Setting the density of Sc3AlInN5 (Cm) by means of biaxial strain in the (100) plane

This section looks for the biaxial strain in the (100) plane that gives Sc3AlInN5 (Cm) a density of 4.998 g/cm³, within 0.010 g/cm³. All runs use r2SCAN in VASP. Calculations are available only at 0, +1.2, +2.4 and +3.6 %.

The search starts at 0 %. The result is 5.185 g/cm³. A result that is too high calls for a change of setting. The change is chosen because stretching a crystal usually lowers its density. +2.4 % is taken next. It yields 5.004 g/cm³. The result matches the target of 4.998 g/cm³ within the tolerance. No further run is needed.